This section finds, by PET-OMat-S calculations in UPET 0.3.1, the biaxial strain in the (10-10) plane at which the density of CdCO3 (R-3c) comes within 0.01 g/cm³ of 4.80 g/cm³. Calculations are available only at -3.6, -2.4, -1.2 and 0 %.

Starting at -3.6 %, the value obtained is 4.93 g/cm³. It is known that stretching a crystal usually lowers its density. As the value so far is too high, the search continued with -2.4 %. The result was 4.86 g/cm³. A straight line through the last two runs reaches the target at about -1.4 %. The nearest available setting is -1.2 %, which gives 4.80 g/cm³. This is within the tolerance of the target, and the search ends.